### Searching crystals that contain zirconium for a given volume per atom

Among 15 crystals that contain zirconium, we seek a volume per atom of 23.559 Å³, allowing a deviation of 0.500 Å³. Calculations with vdW-DF-cx in SIESTA 5.4.2 proceed one candidate at a time. Before any calculation, we have the mean atomic mass of every candidate, as follows.

| candidate | mean atomic mass (u) |
|---|---|
| ZrO2 (I4_1/amd) | 41.07 |
| ZrTe (NiAs type) | 109.41 |
| ZrSe2 (P4_2/nmc) | 83.06 |
| ZrPtSi (Pnma) | 104.80 |
| ZrRh (CsCl type) | 97.07 |
| ZrHf2Ti2N5 (Imm2) | 61.40 |
| ZrHf2S6 (R-3) | 71.17 |
| ZrTiO4 (I-4m2) | 33.85 |
| ZrSiC2 (P6_3mc) | 35.83 |
| ZrHf3O8 (I-42m) | 62.89 |
| ZrTiSi2 (Pmn2_1) | 48.82 |
| ZrTiGe2 (P-6m2) | 71.09 |
| ZrGeO4 (P2_1/c) | 37.98 |
| Zr2Ni (I4/mcm) | 80.38 |
| ZrAl2Ru (F-43m) | 61.56 |

For crystals that contain zirconium, previous results indicate that mean atomic mass and volume per atom mostly rise together, so that a higher mean atomic mass points to a larger volume per atom. This serves as a guide in the search.

We begin with ZrHf2S6, which gives 21.514 Å³.

Since the result falls short of the target, the next candidate has a higher mean atomic mass. We take Zr2Ni (80.38 u) and find 17.814 Å³.

Against the rule of thumb, the result for Zr2Ni moves away from the target. The mean atomic mass is thus only part of the picture, and we go on. We are below the target and move to ZrTe, whose mean atomic mass of 109.41 u is higher. This gives 23.870 Å³.

The result meets the target of 23.559 Å³, so this crystal is the one sought.